Question for this entry: which of the 9 crystals of space group R3m reaches an estimated Vickers hardness of 6.9 GPa (within 0.2 GPa)? Each candidate gets its own PET-OMat-S calculation in UPET. From earlier calculations I already have the bulk modulus of each candidate:

| candidate | bulk modulus (GPa) |
|---|---|
| Si3Ge3SnC | 78 |
| Al2Ga2InN5 | 162 |
| AlGa4Sb2As3 | 52 |
| Ga5B2N7 | 198 |
| Al2PN | 110 |
| Al2Ga2InP5 | 74 |
| Al6GaSb2As5 | 59 |
| Ga7Sb4P3 | 53 |
| Si5Sn2 | 65 |

From what I have seen before for crystals of space group R3m, the bulk modulus and the estimated Vickers hardness tend to rise together. I pick candidates on that basis.

Candidate 1 is Si5Sn2. Result: 6.2 GPa. The result is below the target, so I picked Si3Ge3SnC, with a higher bulk modulus of 78 GPa. Result: 6.9 GPa. That matches 6.9 GPa within tolerance, so I have my crystal.